Adjusting number of layers to reach a target minimum direct gap in HfSe2 (CdI2 type)

For HfSe2 (CdI2 type), the number of layers is varied until the minimum direct gap comes to 3.009 eV within 0.005 eV, with each run calculated by PBE0@PBE in GPAW. Relaxation of the structures had been done with PBE+D3(BJ) before this step. The available settings are 1, 2, 3 and 4 layers, and runs at settings in between are not possible.

A first run at 4 layers comes out at 2.995 eV. Too low at the extreme setting means the remaining settings are all on one side. The next run uses 2 layers and returns 3.034 eV. Since 2 layers and 4 layers bracket the target, 3 layers is tried next and gives 3.007 eV. That is close enough to 3.009 eV, and the search stops after three runs.